**Setting the band gap of BaO2 (I4/mmm) by means of the thickness of a film with (001) faces**

At what thickness of a film with (001) faces does the band gap of BaO2 (I4/mmm) come to 2.71 eV, within 0.02 eV? Calculations with r2SCAN in GPAW provide the answer. Only a fixed set of settings could be run, namely 3.4, 6.9, 10.3 and 13.7 Å.

The first run, at 3.4 Å, gave 3.06 eV. Since the first result, taken at the outermost setting, was too high, only one direction was left to explore. The next run used 10.3 Å and returned 2.77 eV.

The change was in the right direction but too small. A run at 13.7 Å gave 2.72 eV. This is within the tolerance, so the search ended there after three runs.

I list the runs here in the order in which they were performed.

```
thickness (Å)  band gap (eV)
3.4                     3.06
10.3                    2.77
13.7                    2.72
```